Screening crystals of three elements for a given longitudinal speed of sound

The aim is to find which of 9 crystals of three elements has a longitudinal speed of sound of 6.293 km/s, within 0.100 km/s. The longitudinal speed of sound is calculated with SevenNet-l3i5 in SevenNet, one candidate at a time. Each candidate's mean atomic mass is known beforehand and appears in the following table.

\begin{tabular}{lr}
\hline
candidate & mean atomic mass (u) \\
\hline
TiNbAl4 (Amm2) & 41.45 \\
RbNbSe3 (Amm2) & 83.06 \\
MoTeBr (F-43m) & 101.15 \\
CoNiPd2 (Cm) & 82.62 \\
V6NiSi (Pm-3) & 49.05 \\
Zn2SeS (P-4m2) & 60.45 \\
MgGeAs2 (Pna2\_1) & 61.69 \\
Al3SbAs2 (C222) & 58.76 \\
ScTaS2 (P-3m1) & 72.51 \\
\hline
\end{tabular}

The choice is guided by earlier results for crystals of three elements, in which a higher mean atomic mass was mostly accompanied by a lower longitudinal speed of sound.

Starting with CoNiPd2, the search obtains a longitudinal speed of sound of 5.041 km/s. Since the result is below the target, a crystal with a lower mean atomic mass is chosen next. This is MgGeAs2, whose mean atomic mass is 61.69 u, and its result is 4.413 km/s. Here the rule of thumb fails: MgGeAs2 moves the result away from the target. The mean atomic mass alone cannot predict the outcome, so the search proceeds. Since the result is below the target, a crystal with a lower mean atomic mass is chosen next. This is TiNbAl4, whose mean atomic mass is 41.45 u, and its result is 6.441 km/s. The last two results, joined by a straight line, indicate a mean atomic mass of about 42.93 u. The next candidate is therefore V6NiSi, whose mean atomic mass of 49.05 u is closest, and the calculation gives 6.354 km/s. This crystal meets the target of 6.293 km/s within the tolerance, and the search ends after four runs.